K3P (P6_3/mmc): solving for the thickness of a film with (0001) faces at a wanted ionisation energy

For K3P (P6_3/mmc), I searched for the thickness of a film with (0001) faces that gives an ionisation energy of 2.84 eV within 0.01 eV, using PBE0@PBE in GPAW 26.7.0. Before these calculations, all crystal structures were relaxed with LDA. There are no runs outside 4.9, 9.7, 14.6 and 19.4 Å, so intermediate settings cannot be checked.

At 19.4 Å the result is 2.93 eV.
Result of the first run is too high, and it was taken at the outermost setting. The search therefore continues on the only side left, with 9.7 Å, giving 2.90 eV.
Right direction, too short. Going further, to 4.9 Å, gives 2.84 eV.
The target was 2.84 eV, and this result is within the tolerance, which ends the search.